I looked among 11 crystals of space group Fm-3m for a volume per atom of 13.3 Å³, within 0.3 Å³. The volume per atom was calculated for one candidate after another, with PBE in VASP. The table below gives the known mean atomic mass of every candidate.

| candidate | mean atomic mass (u) |
|---|---|
| Ti6Co16SiAs6 | 58.89 |
| Sc2Co21B6 | 48.01 |
| Mn20Mo3C6 | 50.30 |
| Cs2LiMoF6 | 48.27 |
| In2Fe21B6 | 50.59 |
| Rb2PtI6 | 125.27 |
| V3Pd20B6 | 80.90 |
| FeCu3 | 61.62 |
| Sc6Ni16Ge7 | 59.21 |
| Mn3Co20P6 | 52.74 |
| Fe3Pb | 93.68 |

Among crystals of space group Fm-3m, earlier results show that those with a higher mean atomic mass mostly have a larger volume per atom. I used this to guide the choice.

The first candidate is Mn20Mo3C6, and its volume per atom comes out as 10.0 Å³. Since the result is too low, the next candidate has a higher mean atomic mass. I chose Ti6Co16SiAs6 (58.89 u), which gives 12.3 Å³. A straight line through the last two results puts the target at a mean atomic mass of about 62.62 u. Of the remaining candidates, FeCu3 comes closest (61.62 u), and it gives 12.1 Å³. Here the result for FeCu3 went against the rule of thumb, away from the target. Since the mean atomic mass does not settle it, the search continues. Since the result is too low, the next candidate has a higher mean atomic mass. I chose V3Pd20B6 (80.90 u), which gives 13.3 Å³. This crystal meets the target of 13.3 Å³, and I ended the search here.